Which of 15 crystals that contain nitrogen has a minimum direct gap of 0.9 eV, within 0.1 eV? The minimum direct gap is calculated with rSCAN in VASP 6.6.1, one candidate at a time. Structures used here were relaxed beforehand with PBEsol. Known values of mean atomic mass for the candidates are as follows.

| candidate | structure | mean atomic mass (u) |
|---|---|---|
| Zr3N2O3 | Cmc2_1 | 43.7 |
| Rb2Ti2Au2PN3 | Fmm2 | 73.4 |
| YSc3InN5 | I4mm | 40.9 |
| Si3N4 | I-43d | 20.0 |
| NaNO3 | R-3c | 17.0 |
| Sc2AlInN4 | P4/mmm | 36.0 |
| NbNO | P2_1/c | 41.0 |
| MgGeN2 | R3m | 31.2 |
| GaAlN2 | P4/mmm | 31.2 |
| Al2GaN3 | P3m1 | 27.6 |
| Sc2GaIn2N5 | R3m | 45.9 |
| ZrGe2N4 | R3m | 41.8 |
| Rb2Zr2Au2PN3 | Fmm2 | 82.0 |
| TiSiN2O | Cc | 24.0 |
| Rb2Hf2Au2PN3 | Fmm2 | 99.5 |

The choice is guided by earlier results for crystals that contain nitrogen: where the mean atomic mass is higher, the minimum direct gap is mostly smaller.

First up: GaAlN2, with a minimum direct gap of 2.8 eV. Above target, so the search moves to a higher mean atomic mass: Rb2Ti2Au2PN3 at 73.4 u gives 1.0 eV. This is the crystal that was looked for. It meets 0.9 eV, and the search needed two runs.